The question here is simple: which biaxial strain in the (110) plane gives CoPdRuSi6 (I4mm) a volume per atom of 15.15 Å³, to within 0.02 Å³? We answer it step by step with PET-OMat-S calculations in UPET 0.3.1. You cannot pick any setting you like, though. A run can be carried out at 0, +1.2, +2.4 and +3.6 % only.

We begin at 0 %, which gives 14.71 Å³. With the value currently too low, we can use the fact that stretching a crystal usually gives it more volume. This points us to +1.2 %, which gives 14.82 Å³. The last step went the right way but not far enough, so we go further, to +2.4 %. This gives 14.97 Å³. If we draw a straight line through the last two results, it meets the target at roughly +3.8 %. We therefore run at +3.6 %, the closest available setting, and get 15.14 Å³. That falls within the tolerance, and the search is complete.

To sum up, the following table gathers the runs described so far, listed in the order in which they were done.

| strain (%) | volume per atom (Å³) |
|---|---|
| 0 | 14.71 |
| 1.2 | 14.82 |
| 2.4 | 14.97 |
| 3.6 | 15.14 |